For GaSb (zinc blende), the uniaxial strain along z is varied until the energy above the undeformed crystal comes to 2.9 meV/atom within 0.3 meV/atom, with each run calculated by r2SCAN in the unnamed code. For now, the runs are limited to the settings +0.5, +1, +1.5, +2, +2.5 and +3 %.

The first run, at +2.5 %, gives 4.7 meV/atom. So far the result is too high. It is known that the energy rises as the crystal is deformed further. Following this, the search moves to +1.5 % and obtains 1.7 meV/atom. The target lies between the results at +1.5 % and +2.5 %, so the next run is at +2 %, in between. It gives 3.0 meV/atom. Being within the tolerance, this result concludes the search.

For reference, all runs carried out so far are collected here in the order they were made.

```
strain (%)  energy above the undeformed crystal (meV/atom)
2.5                                                    4.7
1.5                                                    1.7
2                                                      3.0
```